For SiGe (zinc blende), which biaxial strain in the (110) plane gives a phonon-limited hole mobility at 300 K normal to the strained plane of 6870.16 cm²/(V s) within 300.00 cm²/(V s)? Calculations with r2SCAN in VASP decide. For the mobility, the bands were fitted to HSE06 in VASP, and the electron–phonon couplings come from a GGA in Quantum ESPRESSO. Given: calculations can be carried out at -1, 0, +1 and +2 % and at no intermediate or further setting.

The first run is at 0 % and gives 1425.55 cm²/(V s). Since the value is too low and one run cannot show the direction, the next run is at +2 %. It gives 7000.14 cm²/(V s). The target is 6870.16 cm²/(V s), and this result is within the tolerance. Total: two runs.